At which pressure does CoNiPt2Si2 (R3m) attain a volume per atom of 13.1 Å³ within 0.1 Å³? I address this question with r2SCAN in GPAW. The settings available to me were 0, 5, 10 and 20 GPa, and I have no results in between.

The initial run at 5 GPa gives a value of 13.4 Å³.
At this point my result was too high. It is known that pressure lowers the volume per atom, so the next setting I chose was 20 GPa, and it yielded 12.6 Å³.
Following a straight line through the last two runs, the target should lie near 10.6 GPa. The nearest available setting, 10 GPa, gives 13.1 Å³.
This is close enough to 13.1 Å³ to meet the tolerance, and I stopped there.

The runs are summarized below in the order in which they were made.

\begin{tabular}{lr}
\hline
pressure (GPa) & volume per atom (Å³) \\
\hline
5 & 13.4 \\
20 & 12.6 \\
10 & 13.1 \\
\hline
\end{tabular}